Finding the biaxial strain in the (11-20) plane that gives Si2GeC3 (P6_3mc) a chosen effective hole mass

The question is at which biaxial strain in the (11-20) plane the effective hole mass of Si2GeC3 (P6_3mc) reaches 1.58 mₑ, within 0.03 mₑ. Calculations with GFN1-xTB in tblite answer it. Only the settings -2.4, -1.6, -0.8 and 0 % are available for runs.

Starting at 0 % gives a value of 1.05 mₑ. The opening run used the extreme setting at one end. Its value lay below the target. The remaining candidates all lie on one side of it. Of these, -0.8 % comes next. It yields 1.13 mₑ. The last step went the right way but not far enough. The next run is further on, at -1.6 %. It gives 1.25 mₑ. More of the same change is needed. At -2.4 % the value is 1.60 mₑ. This value counts as a match for the target of 1.58 mₑ. The search ends here.